Locating the strain along [001] under uniaxial stress at which Ag (fcc) attains a prescribed volume per atom

Calculations with PBE in Quantum ESPRESSO 7.5 are used to determine the strain along [001] under uniaxial stress at which Ag (fcc) attains a volume per atom of 17.801 Å³, to within 0.006 Å³. It should be kept in mind that the available settings are restricted to -2, -1, 0, +1 and +2 %, and no calculation can be performed between or beyond them.

The first run, at 0 %, gives 17.781 Å³. It is known that stretching a crystal usually gives it more volume. With the current value too low, this fixes the side on which the search must continue, and the run with +1 % returned 17.799 Å³. This lies within the tolerance, and the search ends here.